The question is at which pressure the mean nearest-neighbour distance of SrSiO3 (cubic perovskite) reaches 1.951 Å, within 0.002 Å. I answered it with PBEsol calculations in the unnamed plane-wave code. Only the following settings are available for the runs: 0, 5, 10 and 15 GPa.

Starting at 0 GPa, the run gives 1.977 Å. The value so far is too high. Since pressure usually brings the atoms closer together, the next setting to try is 5 GPa, and that gives 1.963 Å. Drawing a straight line through the last two points puts the target near 9.3 GPa. The closest setting I can use is 10 GPa, and it gives 1.950 Å. The result is within the tolerance around the target, which ends the search after three runs.